The study seeks the biaxial strain in the (001) plane at which Ti6AlNi (Pm-3) has a strain normal to the plane of 0.45 %, within 0.09 %. We run r2SCAN in the unnamed code to find it. Runs are available at -1, -0.5, +0.5 and +1 % and at no other setting.

Our first run uses -1 % and returns 0.88 %.
With the value too high, the study turns to the side that the physics favours, because a crystal that is stretched in a plane usually gets thinner across it. It runs -0.5 % and obtains 0.44 %.
This meets the target: at -0.5 %, the value is 0.44 %, after two runs in total.
Between the runs, the value would reach exactly 0.45 % at about -0.511 %.